To identify a crystal with a density of states near the Fermi level of 1.382 states/eV per atom (tolerance 0.050 states/eV per atom) among 13 crystals that contain titanium, PBEsol calculations were run in VASP 6.6.1 for one candidate at a time.

For each candidate, the mean nearest-neighbour distance was already available from earlier calculations and is listed here.

```
candidate     structure  mean nearest-neighbour distance (Å)
Ti2AgPd            Pmm2                               2.7461
TiSnS4             Cmmm                               2.4236
TiNbAl2           I-4m2                               2.7220
Ti2Ni            I4/mcm                               2.5028
TiTa2       cubic Laves                               2.8498
Ti2NbAl5         P4/mmm                               2.7629
TiNb               P3m1                               2.8494
TiRuPb2O6        P4/mmm                               2.1093
TiNbRu6          P4/mmm                               2.6922
Ti2TaAl2W3           C2                               2.5552
LaSc2TiO6           R32                               2.0233
TiW2CN2              Cm                               2.1470
La2TiPtS6         Fm-3m                               2.5325
```

Earlier results for crystals that contain titanium had shown a tendency for those with a larger mean nearest-neighbour distance to have a higher density of states near the Fermi level as well, and the search made use of this.

A first calculation for TiNbRu6 yielded a density of states near the Fermi level of 1.208 states/eV per atom. The value was below the target. A crystal with a larger mean nearest-neighbour distance, Ti2NbAl5 at 2.7629 Å, was calculated next and yielded 0.464 states/eV per atom. Contrary to the expected trend, Ti2NbAl5 gave a value further from the target, which showed that the mean nearest-neighbour distance was not the sole factor. The search was continued. As the last result was too low, the search moved to a larger mean nearest-neighbour distance and took TiTa2 (2.8498 Å), giving 1.999 states/eV per atom. Fitting a straight line to the last two points gave a mean nearest-neighbour distance of roughly 2.8149 Å for the target. The candidate nearest to this, TiNb (2.8494 Å), gave 1.406 states/eV per atom. This crystal was therefore the one sought, and the search ended.